Screening point defects in crystals that contain nickel by defect formation energy

Among 9 point defects in crystals that contain nickel, the target is a defect formation energy of 2.1 eV to within 0.1 eV. Calculations use PBE in the unnamed code and treat one candidate at a time.

For each candidate, the maximum shift of a host atom is known from earlier calculations:

| candidate | crystal structure | defect | max. shift of a host atom (Å) |
|---|---|---|---|
| NiAu | R-3m | Ni vacancy, cell of 31 atoms | 0.16 |
| Al4NiCu2 | R3m | Ni-on-Al antisite (site 3 of 4), cell of 28 atoms | 0.10 |
| NiCu5Sn2 | Pmm2 | Sn vacancy (site 1 of 2), cell of 31 atoms | 0.17 |
| Co3NiSi8 | Pmmm | Co vacancy (site 2 of 2), cell of 23 atoms | 0.11 |
| CoNiGe2 | Pmn2_1 | Ni-on-Co antisite, cell of 32 atoms | 0.11 |
| Mn2NiO3 | P-3m1 | Mn-on-Ni antisite, cell of 48 atoms | 0.06 |
| Fe2Ni2CuAu | Pm | Au vacancy, cell of 35 atoms | 0.13 |
| NiPd2IrGe2 | P2_1/m | Pd-on-Ge antisite (next to 3 Ir, 1 Ni and 5 Pd), cell of 24 atoms | 0.47 |
| NiPt3 | Cu3Au type | Ni vacancy, cell of 31 atoms | 0.02 |

Within point defects in crystals that contain nickel, earlier results link a larger maximum shift of a host atom to a higher defect formation energy in most cases. Candidates are chosen with this in mind.

1. Candidate 1, the Ni vacancy in NiPt3, yields 0.6 eV.
2. Since the value is below the target, the next candidate has a larger maximum shift of a host atom: the Sn vacancy in NiCu5Sn2 at 0.17 Å, giving 1.7 eV.
3. That is too low, so a crystal with a larger maximum shift of a host atom comes next: the Pd-on-Ge antisite in NiPd2IrGe2, with a maximum shift of a host atom of 0.47 Å. It gives 2.1 eV.

With this result the crystal in question is found, after three runs.